A target band gap among crystals of space group F-43m that contain hydrogen

Among 9 crystals of space group F-43m that contain hydrogen, we look for one with a band gap of 1.99 eV, to within 0.06 eV. Calculations use PBE in GPAW, one candidate per run. We start from the volume per atom of each candidate, known from earlier calculations:

```
candidate	volume per atom (Å³)
MgFePbH6	9.5
BaCdFeH6	11.2
BaMgFeH6	10.9
CsKMnH6	18.2
NaLiSiH6	9.7
BaSrFeH6	12.7
BaNaSrLiH6	13.2
CsNaMnH6	16.7
SrMgFeH6	9.5
```

Earlier results for crystals of space group F-43m that contain hydrogen show that those with a larger volume per atom mostly have a larger band gap. We use this to guide the choice.

The first candidate is CsNaMnH6, with a band gap of 2.56 eV.

That result is too high, so a crystal with a smaller volume per atom comes next: BaNaSrLiH6, whose volume per atom is 13.2 Å³. It gives 1.99 eV.

With 1.99 eV, BaNaSrLiH6 is close enough to 1.99 eV, and the search ends after two runs.